### Exercise: the band gap of NbSe2Br2 (C2/m) as a function of the share of Se replaced by S

Suppose we need NbSe2Br2 (C2/m) with a band gap of 1.089 eV, within 0.020 eV. Which share of Se replaced by S achieves this? Calculations with PBE+D3(BJ) in the unnamed plane-wave code will tell. Calculations are available only at the following settings: 0, 25, 50, 75 and 100 %.

A first calculation at 0 % returns 0.623 eV. Our first choice was an extreme setting, and it produced a value that is too low. Only one side of the range is left to search. Running 50 % gives 1.041 eV. That step went the right way but not far enough, so the next run is at 75 %, further on. It gives 1.100 eV. We have reached the target of 1.089 eV within the tolerance, so we stop.